This search goes through 10 crystals that contain germanium to find one with a band gap of 5.3 eV within 0.2 eV. The calculations use HSE06+D3(BJ) in the unnamed code, one crystal at a time. Structural relaxation had been done separately, with r2SCAN, prior to the calculations reported here. Known values of the mean atomic mass for the candidates are collected in this table.

```
candidate,structure,mean atomic mass (u)
GeSn2N4,P2_1/m,52.3
SiGe3O8,C2,31.2
HfGeO4,P-3m1,52.5
GeO2,P4_12_12,34.9
Hf3Ge3N8,R-3m,61.8
Zr3Ge3N8,R-3m,43.1
HfGeO4,P-6m2,52.5
SiGeO4,C222_1,27.5
Si3GeO8,C2,23.7
Ge3Sn3N8,R-3m,49.0
```

Among crystals that contain germanium, a higher mean atomic mass has mostly gone together with a smaller band gap in earlier results. The search uses this as a guide.

The search begins with Zr3Ge3N8. Its calculated band gap is 0.4 eV.

To bring the value up, we go to a lower mean atomic mass. The candidate Si3GeO8, at 23.7 u, gives 6.8 eV.

Following a straight line through the last two results, the target should lie near a mean atomic mass of 28.2 u. The closest remaining candidate, SiGeO4 at 27.5 u, gives 6.4 eV.

A straight line through the last two results places the target at a mean atomic mass of about 38.0 u. The closest remaining candidate is GeO2 (34.9 u), which gives 5.4 eV.

This crystal is the one sought, and the search ends with four runs in total.